The aim is to find the biaxial strain in the (100) plane at which HfSi2O6 (C222) has a volume per atom of 17.226 Å³, within 0.020 Å³. Each run is a PBE calculation in GPAW. The available settings are -2.4, -1.6, -0.8 and 0 %, and no others can be run.

The first run, at 0 %, gives 17.499 Å³.

So far the result is too high. It is known that stretching a crystal usually gives it more volume. This points to -0.8 % as the next setting, which gives 17.358 Å³.

A linear estimate from the last two runs points to about -1.55 %. The closest setting on offer is -1.6 %. It gives 17.215 Å³.

This is within the tolerance. The search is complete.